# Controlling the volume per atom of NaNbS2 (P6_3/mmc) with the biaxial strain in the (11-20) plane

For NaNbS2 (P6_3/mmc), we look for the biaxial strain in the (11-20) plane that brings the volume per atom to 16.741 Å³, allowing a tolerance of 0.080 Å³. Each run is a PBEsol calculation in Quantum ESPRESSO. For this question, results are available only for -3, -1.5, 0, +1.5 and +3 %.

Our starting point is +3 %. There the result is 18.303 Å³.
The result is too high. Physics helps with the next choice here: stretching a crystal usually gives it more volume. Following this, we move to 0 %, which gives 17.484 Å³.
A straight line through the last two runs reaches the target at about −2.7 %. The nearest setting available is −3 %, which gives 16.769 Å³.
Since this falls within the tolerance, the search ends after three runs.